## Finding the strain along [0001] under uniaxial stress that gives Co2Pd (CdI2 type) a chosen transverse strain

For Co2Pd (CdI2 type), we search for the strain along [0001] under uniaxial stress that brings the transverse strain to 0.18 %, allowing a deviation of 0.04 %. All runs use PBE in VASP. Only the following settings are available for runs: -1.5, -0.75, +0.75 and +1.5 %.

A first calculation at +0.75 % yields −0.17 %. Because a crystal that is stretched in one direction usually shrinks across it, a result that is too low points toward −0.75 %. Running at −0.75 %, we obtain 0.19 %. The value falls within the tolerance, so no further runs are needed. In all, the search took two runs.